Which of 13 nitrogen-doped crystals that contain oxygen has a gap between filled and empty levels of 1.66 eV, within 0.07 eV? The gap between filled and empty levels is calculated with r2SCAN+rVV10 in the unnamed code, one candidate at a time.

Earlier calculations give the following change in volume per atom for the candidates.

| candidate | crystal structure | defect | change in volume (%) |
|---|---|---|---|
| TaNbO5 | Pm | N-doped, cell of 28 atoms | −0.057 |
| PbO2 | Pa-3 | N-doped, cell of 48 atoms | 0.436 |
| CrO3 | Ama2 | N-doped, cell of 32 atoms | 0.938 |
| NiIClO8 | R3 | N-doped, cell of 33 atoms | 0.331 |
| CaV2O5 | Pmmn | N-doped, cell of 32 atoms | −0.115 |
| MgGeSn4O6 | Pmm2 | N-doped, cell of 24 atoms | −0.241 |
| MgZn3O4 | P-4m2 | N-doped, cell of 32 atoms | −0.083 |
| RbCOF3 | P2_1/c | N-doped, cell of 24 atoms | 1.129 |
| Ti3O | P-31c | N-doped, cell of 48 atoms | 0.090 |
| LuScAl2O6 | P-3m1 | N-doped, cell of 30 atoms | 0.739 |
| SiO2 | P4_2/mnm | N-doped, cell of 24 atoms | 0.920 |
| Li3AsO4 | Pmn2_1 | N-doped, cell of 32 atoms | 0.978 |
| BaSr2MgGe2O8 | P-3m1 | N-doped, cell of 28 atoms | 0.577 |

Guide for nitrogen-doped crystals that contain oxygen, from earlier results: a larger change in volume per atom mostly comes with a larger gap between filled and empty levels.

The search starts with N-doped BaSr2MgGe2O8, which gives 0.00 eV.

That is too low, so a crystal with a larger change in volume per atom is next: N-doped RbCOF3, at 1.129 %. It gives 1.68 eV.

The match to 1.66 eV identifies this crystal as the one sought. Two runs were made in all.